# Finding the strain along [0001] under uniaxial stress that gives FeNi3 (R-3m) a target volume per atom

Which strain along [0001] under uniaxial stress brings the volume per atom of FeNi3 (R-3m) to 10.907 Å³, within 0.010 Å³? The answer is sought with EAM in LAMMPS 22 Jul 2025. Calculations are available only at the following settings: -3.6, -2.4, -1.2 and 0 %.

The search begins at 0 %, with a result of 11.053 Å³. The value so far is too high. Since stretching a crystal usually gives it more volume, the next run moves to -1.2 %, which gives 10.975 Å³.

A straight line through the last two runs reaches the target at about -2.2 %. The nearest available setting is -2.4 %, which gives 10.905 Å³. That falls within the tolerance, which ends the search. It took three runs in total.